We search 13 crystals that contain manganese for one with a degree of spin polarisation near the Fermi level of 30.68 % to within 4.00 %. Candidates are calculated one after another using PW91 in VASP. All structures used here were relaxed beforehand with PBEsol.

For all candidates, the mean atomic mass is known in advance, as given in the following table.

```
candidate   structure  mean atomic mass (u)
K2MnAgF6        Fm-3m                 35.50
KMnCu3S4        P-43m                 45.88
MnCoB2         P2_1/m                 33.87
LiMnBi2        P4/nmm                119.96
NbMnAs2         P-3m1                 74.42
Mn6ZnSnC2      P4/mmm                 53.77
MnAl2ReSn2      P-4m2                 88.76
MnFeGe4          I422                 66.88
K2MnCuF6        Fm-3m                 31.07
TaMnB2           Amm2                 64.38
LiMnPd2       Heusler                 68.68
CaMnBi2        P4/nmm                128.24
MnCdBi2        P4/nmm                146.33
```

The choice of the next candidate follows a tendency seen in earlier results for crystals that contain manganese, where a higher mean atomic mass mostly goes with a lower degree of spin polarisation near the Fermi level. The first candidate is Mn6ZnSnC2, with a degree of spin polarisation near the Fermi level of 37.50 %. Because this is too high, the search moves to TaMnB2, a crystal with a higher mean atomic mass of 64.38 u. Its result is 34.48 %. This crystal is therefore the one that was sought, and the search ends after two runs.